**Dependence of the Fermi velocity of PtSe2 (CdI2 type) on pressure, with a search for a set value**

Calculations with TPSS in VASP 6.6.1 serve to establish the pressure at which PtSe2 (CdI2 type) attains a Fermi velocity of 4.725 ×10⁵ m/s, within 0.020 ×10⁵ m/s. The calculations used structures previously relaxed with PBE+D3(BJ). The available runs are restricted to the settings 0, 1, 2 and 3 GPa.

The initial run is made at 0 GPa and gives 4.585 ×10⁵ m/s. Because the initial run was made at the extreme setting and its value was too low, the search could continue in one direction only. At 2 GPa the value is 4.839 ×10⁵ m/s.

The last two results, joined by a straight line, reach the target at roughly 1.1 GPa. At 1 GPa, the nearest available setting, the result is 4.723 ×10⁵ m/s. The value is within the tolerance of the target, so the search stops here, after three runs in total.